Calculations with PBE in GPAW, made for one candidate at a time, are to find which of 14 crystals that contain copper has a density of 12.555 g/cm³, within 0.200 g/cm³. The search can draw on the mean atomic mass of each candidate, already known and given in the table below.

```
candidate,mean atomic mass (u)
Cu3Ir (Fm-3m),96
NiCu2 (fluorite),62
MnCu2 (Pnma),61
CdCu2SnO4 (C2/m),53
MgCu2N2 (P-3m1),36
CuSi2P3 (P3m1),35
BaNiCuAs2 (I-4m2),82
ZrCuP (P-62m),62
ZnCuSeS (P3m1),60
AlNiCu (half-Heusler),50
Mg3Cu3As4 (P-43m),56
InCuSO (Pmm2),57
CaMgCuS3 (P-62m),37
In2Cu (R3m),98
```

Earlier results for crystals that contain copper show that those with a higher mean atomic mass mostly have a higher density. This relation guides the choice among the candidates.

The first candidate is Mg3Cu3As4, whose density comes out as 4.573 g/cm³.

This is too low, so a crystal with a higher mean atomic mass comes next: Cu3Ir, with a mean atomic mass of 96 u. It gives 12.432 g/cm³.

The result agrees with 12.555 g/cm³ within the tolerance, which identifies this crystal as the one sought.